Calculations with CHGNet 0.3.0 in the chgnet package serve to find the biaxial strain in the (001) plane at which the strain normal to the plane of AlCo (CsCl type) equals -1.2 % within 0.1 %. Runs could be performed at -1, -0.5, +0.5 and +1 % and at no other settings.

The initial run at +0.5 % yields -0.6 %.

Since a crystal that is stretched in a plane usually gets thinner across it and the present value is too high, +1 % is the natural next setting. It yields -1.2 %.

The result meets the target of -1.2 % within the tolerance, so the search stops here.